The lattice parameter c of AuSn (NiAs type) is to be brought to 5.533 Å, within 0.006 Å, by choosing the pressure. The calculations use CP2K with PBE+D3(BJ). Calculations can be done at 0, 2, 4 and 6 GPa and at no other setting.

The first run, at 0 GPa, gives 5.583 Å. It is known that pressure usually shortens the lattice parameters. With the current value too high, the search continues at 2 GPa, which yields 5.550 Å.

The last change went the right way without reaching the target. Continuing to 4 GPa gives 5.521 Å. The neighbouring settings 2 GPa and 4 GPa give results on either side of 5.533 Å, but neither lies within the tolerance. The closer of the two is 4 GPa, with 5.521 Å. A straight line between the two results reaches 5.533 Å at about 3.2 GPa.